The target is a mean nearest-neighbour distance of 2.66 Å, within 0.02 Å. The candidates are 8 crystals of space group Amm2. They are calculated one after the other with PET-MAD-S 1.6 in UPET 0.3.1. The mean atomic mass is known for every candidate. It is given below:

```
candidate,mean atomic mass (u)
Sc2Al3InN6,30.81
BeCd2,77.94
ScZr5VTe2,89.69
Y2Mg3Cd5,81.28
AlGaIn6Te8,112.90
Zr3Hf3C2N4,74.10
AlIn3SbAs2P,84.25
ZrHfTi2Si8,49.18
```

For crystals of space group Amm2, mean atomic mass and mean nearest-neighbour distance mostly rise together in earlier results. A higher mean atomic mass thus points to a larger mean nearest-neighbour distance. This rule is limited to crystals of space group Amm2.

The first candidate is Zr3Hf3C2N4. Its mean nearest-neighbour distance comes out at 2.27 Å. This is too low. The next candidate should have a higher mean atomic mass. ScZr5VTe2, at 89.69 u, gives 2.85 Å. A straight line through the two latest results hits the target at a mean atomic mass of roughly 84.58 u. The best match left is AlIn3SbAs2P with 84.25 u. Its value is 2.54 Å. The search ends without a match. The results so far and the search rule place the wanted mean atomic mass between 84.25 u and 89.69 u. None of the untried candidates falls in that range. The closest result was 2.54 Å, for AlIn3SbAs2P.